The task is to find a crystal with a density of states near the Fermi level of 0.463 states/eV per atom, within 0.030 states/eV per atom, among 13 films that contain tantalum. Calculations run one by one with r2SCAN in the unnamed plane-wave code.

For each candidate, the mean nearest-neighbour distance is already known from earlier calculations. The values are:

```
candidate        crystal structure                     film  mean nearest-neighbour distance (Å)
Ta4NbC4(001)                  I4/m                    4.4 Å                               2.1487
Ta6Nb(10-10)                   R-3                   10.6 Å                               2.7649
Ta2N(11-20)                  P-31m                    7.9 Å                               2.1026
Sc2Ta2GaAs(110)               F222                   11.4 Å                               2.7143
Ta8Au(110)                  I4/mmm                   20.4 Å                               2.8232
Ta6C2N(11-20)                 P312                    8.1 Å                               2.0989
Ta2NbO6(10-10)               P-3m1                    9.4 Å                               1.9845
Ta4Mo2SiC5(100)                  –  10 Å, Mo at the surface                               2.1323
TaPd8(100)                  I4/mmm                    4.1 Å                               2.6526
TiTaC(11-20)                  P3m1                    7.6 Å                               2.0757
ZrTa2C3(10-10)               P-3m1                    5.5 Å                               2.0304
TaMoCN(11-20)                 P3m1                    4.4 Å                               2.0929
TaW3Mo(010)                   Fmm2                    9.0 Å                               2.7049
```

Guide for this search: among films that contain tantalum, those with a larger mean nearest-neighbour distance mostly have a higher density of states near the Fermi level. This comes from earlier results.

Starting candidate: TaPd8(100), with 1.157 states/eV per atom.

That is too high. Next comes a crystal with a smaller mean nearest-neighbour distance: Ta2NbO6(10-10), at 1.9845 Å. It gives 0.322 states/eV per atom.

Linear estimate from the last two results: mean nearest-neighbour distance of about 2.0973 Å. Nearest remaining candidate: Ta6C2N(11-20), 2.0989 Å. Result: 0.546 states/eV per atom.

The two latest results on a straight line point to a mean nearest-neighbour distance near 2.0565 Å. Of the remaining crystals, TiTaC(11-20) is closest, with 2.0757 Å. It gives 0.658 states/eV per atom.

TiTaC(11-20) went the wrong way. So the mean nearest-neighbour distance alone does not decide the result. The search continues. Being above the target, this points to a smaller mean nearest-neighbour distance, so we try ZrTa2C3(10-10) at 2.0304 Å. It yields 0.439 states/eV per atom.

This crystal fits. The search is complete after five runs.